### Comparing crystals that contain iridium against a target formation energy

Which of 8 crystals that contain iridium has a formation energy of -1.1404 eV/atom, within 0.0100 eV/atom? The formation energy is calculated for one candidate at a time, with SCAN+rVV10 in VASP.

For each candidate, the mean nearest-neighbour distance is already available from earlier calculations.

| candidate | mean nearest-neighbour distance (Å) |
|---|---|
| IrRuO4 (Cmmm) | 1.942 |
| TaIrGe (half-Heusler) | 2.565 |
| Al2Ir (antifluorite) | 2.516 |
| Ti5Ir3 (P4/mmm) | 2.663 |
| IrO2 (rutile) | 1.954 |
| TiIrSi (P-62m) | 2.475 |
| Rh2Ir (Immm) | 2.641 |
| NbAl5Ir2 (I4/mmm) | 2.583 |

Among crystals that contain iridium, a larger mean nearest-neighbour distance mostly goes with a higher formation energy, according to earlier results. The search uses this to choose the next candidate.

1. First in line is Al2Ir, with a calculated value of -0.8915 eV/atom.
2. To bring the value down, the search moves to a smaller mean nearest-neighbour distance. With 2.475 Å, TiIrSi is chosen, and it gives -1.1121 eV/atom.
3. Too high. A smaller mean nearest-neighbour distance should help, so IrO2 (1.954 Å) comes next and yields -0.9645 eV/atom.
4. The result for IrO2 moved away from the target, against the rule of thumb, so the mean nearest-neighbour distance does not account for everything. The search goes on. To bring the value down, the search moves to a smaller mean nearest-neighbour distance. With 1.942 Å, IrRuO4 is chosen, and it gives -1.1438 eV/atom.

This crystal is the one that was looked for, and the search ends here.